Screening crystals of space group P4/mmm by maximum zone-centre phonon frequency without LO shift

Target: a maximum zone-centre phonon frequency without LO shift of 356 cm⁻¹, within 20 cm⁻¹. The candidates are 13 crystals of space group P4/mmm. Their maximum zone-centre phonon frequency without LO shift is calculated one by one with PET-OMat-S in UPET. The mean atomic mass of every candidate is already known. It is listed below.

```
candidate  mean atomic mass (u)
La2TiGaO6                    49
Mg2AgPd                      66
Li5InP                       26
Fe5Pd4Pt                     90
TaNbCN                       75
Zr2AsN                       68
AlNi6Pt                      72
TaCrC2                       64
Ca2ScNbO6                    31
LaZnPt2                     149
Y2Al5GaN8                    31
VW2MoSi8                     62
Mn2CdSi                      63
```

Among crystals of space group P4/mmm, a higher mean atomic mass mostly goes with a lower maximum zone-centre phonon frequency without LO shift. Earlier results show this. The choice of candidate follows from it.

The opening candidate is VW2MoSi8, with a result of 421 cm⁻¹. The result is too high. Next comes AlNi6Pt, with a higher mean atomic mass of 72 u. Its value is 322 cm⁻¹. Drawn straight through the last two results, the line meets the target near 69 u in mean atomic mass. Zr2AsN comes nearest of the rest, at 68 u. The value is 351 cm⁻¹. This is the crystal sought. The search is complete.